I tried to identify which of 12 crystals of space group F-43m has a minimum direct gap matching 4.489 eV within 0.200 eV. For this I ran r2SCAN+rVV10 calculations in VASP, one candidate at a time.

Since the mean atomic mass was already available for all candidates, I collected it in this table.

```json
[
  {"candidate": "LiScRhSb", "mean atomic mass (u)": 69.1},
  {"candidate": "LiLuRhSb", "mean atomic mass (u)": 101.6},
  {"candidate": "LiYRhSb", "mean atomic mass (u)": 80.1},
  {"candidate": "TlAgGeF6", "mean atomic mass (u)": 55.4},
  {"candidate": "CsKLaAgCl6", "mean atomic mass (u)": 63.1},
  {"candidate": "CsKScAgCl6", "mean atomic mass (u)": 53.8},
  {"candidate": "TiSiO4", "mean atomic mass (u)": 23.3},
  {"candidate": "NaTlGeF6", "mean atomic mass (u)": 46.0},
  {"candidate": "CsKAgSbCl6", "mean atomic mass (u)": 61.4},
  {"candidate": "LiTlGeF6", "mean atomic mass (u)": 44.2},
  {"candidate": "HfAlIrRu", "mean atomic mass (u)": 124.7},
  {"candidate": "HfTiO4", "mean atomic mass (u)": 48.4}
]
```

Among crystals of space group F-43m, a higher mean atomic mass mostly goes with a smaller minimum direct gap, according to earlier results. This helped me decide which candidate to try. The search started with TlAgGeF6, whose minimum direct gap turned out to be 3.461 eV. Since the result was below the target, I moved to a lower mean atomic mass and tried LiTlGeF6 (44.2 u), which gave 5.167 eV. A straight line through the last two results puts the target at a mean atomic mass of about 48.7 u. Of the candidates left, HfTiO4 (48.4 u) comes nearest, and it gave 4.596 eV. I took this crystal as the answer, having made three runs.